Target band gap of MgO (rock salt): scan over shear strain between [001] and [110]

Calculations with DSH in the unnamed plane-wave code were used to find the shear strain between [001] and [110] giving MgO (rock salt) a band gap of 8.284 eV, within 0.009 eV. The crystal structures had been relaxed with r2SCAN beforehand. Runs were possible only at the following settings: 0, +1.5, +3 and +4.5 %.

At 0 %, the first run gave 8.461 eV.

With the first run already at the end of the available settings and its result too high, only one side was left to search. The run at +1.5 % followed and gave 8.405 eV.

From the last two runs, a linear estimate pointed to about +4.7 %. At +4.5 %, the nearest setting available, the result was 8.279 eV.

At +4.5 %, with 8.279 eV, the target was met after three runs.